### Search over share of Se replaced by S for a target film height of GeSnSe4 (single layer)

Calculations (PET-OMat-S, UPET) are used to find at which share of Se replaced by S the film height of GeSnSe4 (single layer) equals 2.908 Å, to within 0.010 Å. No settings other than 0, 37.5, 50, 87.5 and 100 % can be run.

The first run is made at 37.5 %. Result: 3.145 Å. The value is above the target. A second run at 87.5 % is made to find the direction and gives 3.032 Å. Since the last step fell short, the setting is moved on to 100 %, which gives 2.909 Å. The result lies within the tolerance of the target, so the search was ended after three runs.